# Adjusting biaxial strain in the (0001) plane to reach a target volume per atom in GaInAs2 (R3m)

Calculations at the PBE level in the unnamed plane-wave code are used here to find at which biaxial strain in the (0001) plane the volume per atom of GaInAs2 (R3m) equals 26.673 Å³, within 0.040 Å³. Runs are possible only at the following settings: -1, -0.5, 0, +0.5 and +1 %.

A first run at -1 % comes out at 26.256 Å³. Our value at this stage is too low, and stretching a crystal usually gives it more volume. The next setting is therefore -0.5 %, with a result of 26.456 Å³.

A straight line through the last two runs reaches the target at about +0.04 %. The nearest available setting is 0 %, which gives 26.656 Å³. With this result inside the tolerance, no further runs are needed.